Target: a mean nearest-neighbour distance of 1.8381 Å ± 0.0007 Å for MgBe2N2 (P-3m1). Parameter varied: pressure. Method: PBEsol, VASP. Only the settings 0, 1.5, 3 and 4.5 GPa are available for the calculations.

Starting at 0 GPa, the calculation yields 1.8512 Å.

The current result is too high. It is known that pressure usually brings the atoms closer together, so the search moves to 3 GPa, where the value is 1.8420 Å.

Drawing a straight line through the two latest results puts the target near 4.3 GPa, so the next run is at 4.5 GPa. It gives 1.8377 Å.

With this result inside the tolerance, the search is concluded.